The pressure at which the lattice parameter a of AgAuPdBi (R-3m) reaches 4.765 Å, within 0.010 Å, is sought here by calculations with PBE in the unnamed plane-wave code. The settings considered here are restricted to 0, 5, 10 and 20 GPa.

The first run, at 0 GPa, yields 4.806 Å. It is known that pressure usually shortens the lattice parameters. With the current value too high, the calculation was therefore repeated at 5 GPa, which yielded 4.739 Å. None of the available settings reproduces 4.765 Å within the tolerance. It lies between the values for the adjacent settings 0 GPa and 5 GPa, of which 5 GPa is the closer, with 4.739 Å. A straight line through both results reaches the target at approximately 3.1 GPa.